Using r2SCAN in the unnamed code, we look for the biaxial strain in the (001) plane that gives W (bcc) a density of 19.394 g/cm³, within 0.070 g/cm³. Only a discrete set of settings can be examined here, namely -3, -1.5, 0, +1.5 and +3 %.

We begin at 0 % and obtain 19.193 g/cm³. It helps here to recall that stretching a crystal usually lowers its density. The value obtained so far is too low, so the next run uses −3 %, on the side this indicates, and yields 19.918 g/cm³. The last two runs, joined by a straight line, point to roughly −0.8 %. At −1.5 %, the nearest available setting, the result is 19.546 g/cm³. Neither −1.5 % nor 0 % gives a result within the tolerance, although the target of 19.394 g/cm³ lies between them and they are neighbours among the available settings. Of the two, −1.5 % is closer, at 19.546 g/cm³. Drawing a straight line between the two results, one reaches the target at about −0.9 %.